Searching crystals of space group R3 for a given volume per atom

Which of 15 crystals of space group R3 has a volume per atom of 9.996 Å³, to within 0.500 Å³? The volume per atom is calculated with MACE-MPA-0 in MACE, one candidate at a time.

The candidates, with their known mean atomic mass:

| candidate | mean atomic mass (u) |
|---|---|
| Sc3GaO6 | 30.1 |
| PdPt3Te5Se3 | 130.5 |
| Ti3VO6 | 29.1 |
| Sc2AlInS6 | 42.4 |
| AlCuSn2O6 | 42.4 |
| Cr3ReSi4 | 56.8 |
| LuAl3O6 | 35.2 |
| LaSc2GaO6 | 39.5 |
| Pt3RuSi3Ge | 105.4 |
| Ti3AlO6 | 26.7 |
| Pd4Se5S3 | 76.4 |
| Co3PtSi4 | 60.5 |
| Na2Li2TaNb3O12 | 35.6 |
| TiAlRuBiO6 | 48.1 |
| Ga5InAs4P2 | 68.8 |

Among crystals of space group R3, a higher mean atomic mass has mostly gone with a larger volume per atom in earlier results. The search uses this as a guide, within crystals of space group R3. The search starts with Sc2AlInS6, whose volume per atom comes out at 20.595 Å³. Too high. The next candidate should have a lower mean atomic mass, so Ti3VO6 (29.1 u) is tried. It gives 10.693 Å³. A straight line through the two latest results meets the target at a mean atomic mass of about 28.2 u. Ti3AlO6 (26.7 u) is the nearest still untried, and it gives 10.158 Å³. This is the crystal that was looked for, so the search ends here.